## Finding the biaxial strain in the (0001) plane that gives YSi2 (P6/mmm) a chosen maximum zone-centre phonon frequency without LO shift

Which biaxial strain in the (0001) plane gives YSi2 (P6/mmm) a maximum zone-centre phonon frequency without LO shift of 373 cm⁻¹? A result within 3 cm⁻¹ counts as a hit. Runs are made with PBEsol in VASP. The calculations can be done only at 0, +1, +2 and +3 %.

We start at +1 %. The result is 394 cm⁻¹. Too high so far. A single run cannot show the direction. We therefore try 0 %, which gives 418 cm⁻¹. A linear estimate from the last two runs points to about +1.9 %. We take the nearest setting, +2 %. The result is 371 cm⁻¹. The result agrees with 373 cm⁻¹ within the tolerance. The search ends after three runs.